At which strain along [11-20] under uniaxial stress does the volume per atom of Sc2Hf2InN5 (R-3m) reach 13.682 Å³, within 0.020 Å³? We answer this with MACE-MPA-0 calculations in MACE. The available settings are -2, -1, 0, +1 and +2 %, and no others can be used for a run.

The starting run at 0 % comes out at 13.524 Å³.

So far the result is too low. We know that stretching a crystal usually gives it more volume, and this tells us which side to move to. The next setting is +2 %, and it gives 13.682 Å³.

Since this lies within the tolerance, we stop here.